## Locating the biaxial strain in the (001) plane at which Sc2PbS4 (Pnma) attains a target density

For Sc2PbS4 (Pnma), the biaxial strain in the (001) plane required for a density of 4.741 g/cm³ within 0.010 g/cm³ is located by successive PBEsol runs in VASP 6.6.1. Calculations are available only at the following settings: -1.2, 0, +1.2 and +2.4 %.

At 0 %, the initial calculation yields 4.814 g/cm³. It is known that stretching a crystal usually lowers its density. As the value so far is too high, the search moves to +1.2 %, which gives 4.748 g/cm³. With this result inside the tolerance, the search concludes after two runs.